### Selecting from crystals that contain silicon by minimum direct gap

Which of the 15 crystals that contain silicon reaches a minimum direct gap of 1.322 eV, within 0.100 eV? To answer this, PBE calculations in VASP are run for one candidate at a time. Before these calculations, all structures were relaxed with PBEsol.

The table below lists the mean atomic mass, already known, for each candidate.

| candidate | mean atomic mass (u) |
|---|---|
| HfTiSi4N8 (Pm) | 32.20 |
| Y2Si2O7 (C2/m) | 31.45 |
| BaAlSiH (P3m1) | 48.35 |
| Ru2SiGe (P2_1) | 75.71 |
| Si3GeO8 (Cmmm) | 23.74 |
| SnSiO4 (P2_1) | 35.13 |
| Si3SnC4 (P3m1) | 31.38 |
| Cr2WSi6 (C222) | 50.70 |
| Si3Ge3N8 (Imm2) | 29.59 |
| Si3SnO8 (R3m) | 27.58 |
| Si5PbC6 (P3m1) | 34.97 |
| SiGe (C2/c) | 50.36 |
| Si2As2O (Cmc2_1) | 44.40 |
| Hf2SiSnO8 (I-4m2) | 52.65 |
| Ti2SiSnO8 (Cmm2) | 30.88 |

In earlier results for crystals that contain silicon, the minimum direct gap is mostly smaller where the mean atomic mass is higher. This is used to choose the next candidate.

1. Starting with Si3SnC4, the calculation gives 2.589 eV.
2. Since the result is above the target, the next candidate has a higher mean atomic mass. The choice is Si2As2O (44.40 u), which gives 1.260 eV.

This crystal is the one the search was looking for, found after two runs.